At which biaxial strain in the (0001) plane does the minimum direct gap of Si3H (P-3m1) reach 3.18 eV, within 0.03 eV? This is determined here through PBEsol0 calculations in PySCF. All calculations start from geometries previously relaxed with rev-vdW-DF2. Calculations are available only at the following settings: -2, -1, 0, +1 and +2 %.

The run at 0 % returns 2.84 eV. A second run is needed to find the direction, the first value being too low. It is made at +1 % and gives 2.66 eV. The straight line through the previous two results meets the target at about -1.9 %. Taking the nearest available setting, -2 %, the value obtained is 3.17 eV. This lies within the tolerance, and the search ends here.